# Screening crystals of space group I-4m2 by their band gap

Calculations with rSCAN in VASP are used to identify which of 16 crystals of space group I-4m2 reaches a band gap of 3.013 eV, within 0.200 eV, by taking the candidates one at a time. Before these calculations, the crystal structures had been relaxed with a different method, namely PBE.

The following table gives the known mean atomic mass of each candidate.

| candidate | mean atomic mass (u) |
|---|---|
| LaTaSi2O8 | 42.0 |
| NaAlH4 | 9.0 |
| HfTiO4 | 48.4 |
| MnCuSb | 80.1 |
| TiSiN | 30.0 |
| AlTlH4 | 39.2 |
| Na5SrCaP3 | 33.6 |
| RbAlH4 | 19.4 |
| AlGa4As5 | 68.0 |
| PbBi2Te2S2 | 134.9 |
| AlGa4Sb5 | 91.5 |
| CsAlH4 | 27.3 |
| LaTi2TaO8 | 45.3 |
| YAl2Ga4SbN8 | 41.0 |
| TiMoN | 52.6 |
| Al3SbAs2 | 58.8 |

Earlier results for crystals of space group I-4m2 show that those with a higher mean atomic mass mostly have a smaller band gap. This trend guides the choice of which candidate to try next.

The search begins with LaTaSi2O8, which yields 3.347 eV.

That result is too high, so a crystal with a higher mean atomic mass comes next: HfTiO4, whose mean atomic mass is 48.4 u. It gives 2.543 eV.

Since the value lies below the target, we turn to a crystal with a lower mean atomic mass, namely LaTi2TaO8 with 45.3 u, and obtain 2.907 eV.

This crystal is therefore the one the search was looking for.